## Picking out one of the films that contain mercury by its electron affinity

We search 10 films that contain mercury for an electron affinity of 3.218 eV, within 0.060 eV, calculating one candidate at a time with r2SCAN in the unnamed code.

Earlier calculations give the mean nearest-neighbour distance of each candidate:

```
candidate           crystal structure    film  mean nearest-neighbour distance (Å)
Mg2CdHgTe4(11-20)                P3m1   4.6 Å                                 2.74
ZnCd2Hg3Te3S3(010)                 Cm  19.5 Å                                 2.53
AlAgHg2S4(100)                  I-42m  11.5 Å                                 2.33
CdHgTeSe(11-20)                  P3m1   4.6 Å                                 2.62
ZnHg2TeS2(100)                   Imm2   4.3 Å                                 2.39
MgHgTe2(11-20)                    R3m   4.6 Å                                 2.74
ZnHgTeSe(11-20)                  P3m1   6.4 Å                                 2.54
GaHgSbTe(11-20)                   R3m  11.1 Å                                 2.67
Zn3Hg2Se5(100)                   Imm2   6.2 Å                                 2.46
HgCdSe2(100)                   Pmn2_1  11.0 Å                                 2.62
```

Among films that contain mercury, a larger mean nearest-neighbour distance mostly goes with a smaller electron affinity, according to earlier results. This guides our next pick. For HgCdSe2(100), our first candidate, the electron affinity is 4.530 eV. Since the value lies above the target, we move to a larger mean nearest-neighbour distance and take Mg2CdHgTe4(11-20), at 2.74 Å. It yields 3.192 eV. The result lies within the tolerance of the target, which makes this the crystal we seek.